The question was which of these 15 crystals of space group P4/nmm has a volume per atom of 17.8 Å³, give or take 0.8 Å³. I ran the candidates one by one with MACE-MPA-0 in MACE 0.3.16. These are the known mean atomic masses of the candidates:

| candidate | mean atomic mass (u) |
|---|---|
| LiMnAs | 45.6 |
| KMgSb | 61.7 |
| BaMgGe | 78.1 |
| La2SbTe3 | 130.4 |
| Cd3SiO5 | 49.5 |
| Al4CoNi | 37.6 |
| YHO | 35.3 |
| LaNbAlPbO6 | 56.2 |
| GaAu | 133.3 |
| BaMgGa | 77.1 |
| MgAgSb | 84.6 |
| SrTiN2 | 40.9 |
| CeFeSi | 74.7 |
| CsMnP | 72.9 |
| CeSnO4 | 53.8 |

For crystals of space group P4/nmm, earlier results show a clear trend. A higher mean atomic mass usually means a larger volume per atom. So I picked candidates with that in mind.

The first candidate was LaNbAlPbO6. Its volume per atom came out at 12.6 Å³.

The value was too low, so the next candidate needed a higher mean atomic mass. CeFeSi has 74.7 u. Its result was 18.0 Å³.

This one fits, so I stopped here.